There are 11 point defects in crystals that contain nitrogen to choose from. We look for one with a defect formation energy of 7.154 eV, within 0.300 eV, calculating one candidate at a time with PBEsol in VASP. Earlier calculations give the outward shift of the neighbours of every candidate. These values are collected in the following table.

```
candidate,crystal structure,defect,mean outward shift of neighbours (Å)
Nb2CN,Pmmn,"N vacancy, cell of 31 atoms",-0.024
Si5GeN8,Pm,"N vacancy (site 6 of 8), cell of 27 atoms",-0.051
Al4Ga2PN5,P3m1,"P-on-Al antisite (site 4 of 4), cell of 36 atoms",0.102
AlIn2N3,Imm2,"Al-on-In antisite, cell of 30 atoms",-0.210
Ti2InN3,P-3m1,"N vacancy (next to 6 Ti), cell of 23 atoms",0.081
ScInN2,R-3m,"N vacancy (next to 3 In and 3 Sc), cell of 31 atoms",0.034
TaNbN2,P-6,"Ta-on-Nb antisite (site 3 of 3), cell of 36 atoms",-0.008
Ti2NbCN2,P3m1,"C vacancy, cell of 23 atoms",0.059
AlB5N6,R3,"N vacancy (site 1 of 4), cell of 47 atoms",0.142
Y2Sc2InN5,Cm,"Y vacancy (site 2 of 2), cell of 29 atoms",0.140
Ta2Nb3N5,P-6m2,"Ta vacancy, cell of 39 atoms",0.075
```

For point defects in crystals that contain nitrogen, previous results link the two properties. A larger outward shift of the neighbours usually comes with a higher defect formation energy. This guides the choice.

The search starts with the Al-on-In antisite in AlIn2N3. The result is -2.688 eV.

The result falls short of the target. We therefore turn to the N vacancy in Ti2InN3, whose outward shift of the neighbours of 0.081 Å is larger. Its value is 3.959 eV.

Since the value is too low, the next candidate should have a larger outward shift of the neighbours. For the N vacancy in AlB5N6 (0.142 Å), the result is 7.113 eV.

This value is close enough to the target of 7.154 eV. The search among the crystals ends here.